The goal is to find the strain along [100] under uniaxial stress at which the density of SiGe5Sn2 (Pm) comes to 5.102 g/cm³, give or take 0.004 g/cm³. The tool for this is GFN1-xTB, run in tblite. Runs were possible at a fixed set of values, namely 0, +1.5, +3 and +4.5 %.

A first run at 0 % returns 5.129 g/cm³. So far the value is too high. Physics tells us that stretching a crystal usually lowers its density. That points the search toward +1.5 %. The run there gives 5.105 g/cm³. The value falls within the tolerance. With two runs, the search is complete.